Which of 12 crystals of space group Cm has a Young's modulus of 117.5 GPa, within a tolerance of 3.0 GPa? To answer this, the Young's modulus is computed for each candidate in turn with PBEsol in VASP.

Earlier calculations provide the mean nearest-neighbour distance of each candidate, as listed in the following table.

| candidate | mean nearest-neighbour distance (Å) |
|---|---|
| Cd4Te3Se | 2.73 |
| GaAlAs2 | 2.46 |
| Al3Ga3Sb2As3P | 2.45 |
| AlInB3N5 | 1.66 |
| Mg4TeS3 | 2.49 |
| Tl2Bi2Te3Se | 3.09 |
| Mg2ZnCdS4 | 2.39 |
| GaAgHg2SeS3 | 2.40 |
| Li2HgSiTe3S | 2.42 |
| Ga5SbAs4 | 2.47 |
| AlGa2As2P | 2.39 |
| Al4GaAsP4 | 2.37 |

In crystals of space group Cm, a larger mean nearest-neighbour distance has usually been associated with a lower Young's modulus. This observation, limited to crystals of space group Cm, guides the order in which candidates are examined.

For Mg2ZnCdS4, the first candidate, the Young's modulus is found to be 54.4 GPa. This result is too low, so a crystal with a smaller mean nearest-neighbour distance is taken next: Al4GaAsP4, whose mean nearest-neighbour distance is 2.37 Å. It gives 115.5 GPa. With 115.5 GPa, Al4GaAsP4 satisfies the target of 117.5 GPa, after two runs.